# Picking one of the films that contain zirconium by its density of states near the Fermi level

Here we search 10 films that contain zirconium for a density of states near the Fermi level of 0.922 states/eV per atom. The tolerance is 0.040 states/eV per atom. We calculate one candidate after the other with PBEsol in the unnamed code. We already know the mean nearest-neighbour distance of each candidate from earlier calculations:

```
candidate,crystal structure,film,mean nearest-neighbour distance (Å)
Zr2S(11-20),CdI2 type,3.5 Å,2.5553
ZrRu(110),CsCl type,13.7 Å,2.7383
ZrTaNb2N4(11-20),P3m1,6.0 Å,2.0695
ZrHfCN(11-20),R3m,8.1 Å,2.1846
ZrMn2(10-10),P6_3/mmc,12.6 Å,2.5424
ZrNi4As2(001),P4_2/mnm,7.4 Å,2.3665
ZrHfSi2(010),P2_1/m,5.6 Å,2.5268
ZrHf5(11-20),P-6m2,4.7 Å,2.9487
ZrCoBC(100),P4/nmm,8.4 Å,1.8180
ZrAg(001),P4/nmm,19.6 Å,2.8683
```

Earlier results give us a rule of thumb for films that contain zirconium. When the mean nearest-neighbour distance is larger, the density of states near the Fermi level is mostly higher too. This guides which candidate we try.

The first candidate is ZrCoBC(100). Its density of states near the Fermi level comes out as 0.526 states/eV per atom. That is too low. So next we pick a crystal with a larger mean nearest-neighbour distance: ZrHfCN(11-20), at 2.1846 Å. It gives 0.261 states/eV per atom. The rule of thumb fails for ZrHfCN(11-20). Its result is further from the target. Other things matter besides the mean nearest-neighbour distance. We go on. We are below the target. So we look for a larger mean nearest-neighbour distance. ZrRu(110), at 2.7383 Å, gives 0.605 states/eV per atom. This is too low, so we go to a crystal with a larger mean nearest-neighbour distance. That is ZrHf5(11-20), with 2.9487 Å. Its result is 1.187 states/eV per atom. A straight line through the last two results puts the target at a mean nearest-neighbour distance of about 2.8529 Å. Of the crystals left, ZrAg(001) comes nearest, at 2.8683 Å. It gives 0.900 states/eV per atom. The search is over after five runs: this crystal is the one we were looking for.